For Sc3InN4 (Pmmm), we look for the share of Sc replaced by Al at which the lattice parameter a equals 3.177 Å within 0.010 Å. Each run uses LDA in VASP. Our calculations admit no settings other than 0, 33.3, 66.7 and 100 %.

The first run, at 100 %, gives 2.947 Å. With the first run at the outermost setting and its value too low, all remaining settings lie on a single side. The calculation therefore continues with 33.3 %, which yields 3.080 Å.

Still short of the target after a step in the right direction, we go on to 0 % and obtain 3.179 Å. Here the result reaches the target of 3.177 Å within the tolerance, and the search ends. To reach exactly 3.177 Å, interpolation between the runs suggests about 0.7 %.